For MoN (P6_3/mmc), an in-plane stress of 12.13 GPa is wanted, within 1.00 GPa. The biaxial strain in the (0001) plane that gives it is found from revPBE calculations in SIESTA 5.4.2. Available settings: -2, -1, +1 and +2 %. No other settings can be run.

The first run is made at +1 %. It gives 6.65 GPa. +2 % is chosen next. The reason is that the current value is too low and more stretching needs more tensile stress. The run at +2 % gives 12.34 GPa.

This is within the tolerance, and the search ends. If the runs are interpolated, 12.13 GPa is reached at about +1.96 %.